Here we search 12 crystals that contain sulfur for a band gap of 1.53 eV, allowing 0.08 eV. The calculations use r2SCAN+rVV10 in the unnamed code and treat one candidate at a time. The crystal structures used here had been relaxed beforehand with r2SCAN. The table below lists the mean atomic mass of each candidate, which is already known.

```
candidate     structure  mean atomic mass (u)
Zn2CdTe2S            Cm                    88
Cd5TeSeS3           R3m                    86
SnPbSeS          P4/mmm                   109
Sn2Pb2TeSe2S     P4/mmm                   121
Zn2SeS             P3m1                    60
Sn8Te4SeS3         R-3m                   102
Pb8Te4SeS3         R-3m                   146
TlNi2S2          I4/mmm                    77
Ge8Te4SeS3         R-3m                    79
PbSO3            P2_1/m                    57
Zn5TeSeS3           R3m                    63
Zn2Cd2HgS5          R3m                    72
```

For crystals that contain sulfur, earlier results suggest a simple trend: the mean atomic mass and the band gap tend to move in opposite directions, so a higher mean atomic mass mostly means a smaller band gap. We let this trend guide the search.

The first candidate is Sn2Pb2TeSe2S, and its band gap comes out as 0.00 eV.

We are below the target, and a crystal with a lower mean atomic mass comes next: Cd5TeSeS3, at 86 u. Its result is 0.20 eV.

That lies below the target, so we look for a lower mean atomic mass. The choice is Zn2SeS, whose mean atomic mass is 60 u, and the result is 2.01 eV.

From a linear estimate based on the last two runs, the target should lie at a mean atomic mass near 67 u. The closest candidate left is Zn5TeSeS3, with 63 u. Its result is 0.71 eV.

At this point the search has found no crystal that fits. The wanted mean atomic mass should lie between 60 u and 63 u, as the results and the guiding rule indicate, and no candidate left to try lies in that range. Across four runs, the closest value was 2.01 eV, for Zn2SeS.